The task is to find, among 10 crystals that contain rhenium, one whose formation energy is −2.0691 eV/atom within 0.0800 eV/atom. The formation energy comes from LDA calculations in SIESTA, run for one candidate at a time.

The mean nearest-neighbour distance of each candidate is already known from earlier calculations:

| candidate | structure | mean nearest-neighbour distance (Å) |
|---|---|---|
| ReW3O12 | I4mm | 1.849 |
| Co3Pt2Re3 | P-6m2 | 2.564 |
| Pt3Re | I4/mmm | 2.714 |
| ReO3 | P6_322 | 1.877 |
| ReSeS | P-6m2 | 2.463 |
| Nb3ReS8 | R3m | 2.405 |
| ReW2MoS8 | Pm | 2.390 |
| Re4Te5SeS2 | P3m1 | 2.573 |
| ReTeS | P6_3mc | 2.492 |
| NbReTeS3 | P3m1 | 2.473 |

In earlier results for crystals that contain rhenium, the mean nearest-neighbour distance and the formation energy mostly rise together. A larger mean nearest-neighbour distance therefore points to a higher formation energy, and that guides the choice. For ReW3O12, the first candidate, the result is −2.3833 eV/atom. Too low. The next candidate is ReO3, whose mean nearest-neighbour distance is larger at 1.877 Å, and it gives −2.1020 eV/atom. That is within the tolerance, so this crystal is the one being looked for.